Among 9 crystals of four elements, we look for one with a maximum zone-centre phonon frequency without LO shift of 691.0 cm⁻¹, within 20.0 cm⁻¹. The maximum zone-centre phonon frequency without LO shift is calculated with LDA in VASP 6.6.1 for one candidate after another.

For each candidate, the table lists the mean nearest-neighbour distance from earlier calculations.

| candidate | mean nearest-neighbour distance (Å) |
|---|---|
| Lu2AlGaO6 (C2/m) | 1.9544 |
| ZnCdSn2O6 (R3) | 2.0460 |
| BeCdTeSe (Pmm2) | 2.4036 |
| SrCaTi2O6 (I-42m) | 2.0401 |
| AlInAsP (R3m) | 2.4554 |
| SrHf2PbO6 (Fm-3m) | 2.2043 |
| Li2MoSnO6 (R-3) | 1.9192 |
| BaHf2PbO6 (Amm2) | 2.1437 |
| Ba2AgAuBi2 (P-6m2) | 3.0634 |

For crystals of four elements, earlier results suggest that mean nearest-neighbour distance and maximum zone-centre phonon frequency without LO shift mostly move in opposite directions. A candidate with a larger mean nearest-neighbour distance is therefore likely to have a lower maximum zone-centre phonon frequency without LO shift, and we choose accordingly.

Our first candidate, SrHf2PbO6, has a maximum zone-centre phonon frequency without LO shift of 890.6 cm⁻¹.

Since we are above the target, we choose a crystal with a larger mean nearest-neighbour distance. AlInAsP, at 2.4554 Å, gives 384.3 cm⁻¹.

By a straight-line estimate, we want a mean nearest-neighbour distance of about 2.3033 Å. The remaining candidate closest to this is BeCdTeSe, at 2.4036 Å, and it gives 470.9 cm⁻¹.

The search stops here without finding the crystal. The rule we followed, together with what we have computed, points to a mean nearest-neighbour distance between 2.2043 Å and 2.4036 Å, but no candidate left to try has a value there. Of the crystals examined, SrHf2PbO6 came nearest, with 890.6 cm⁻¹.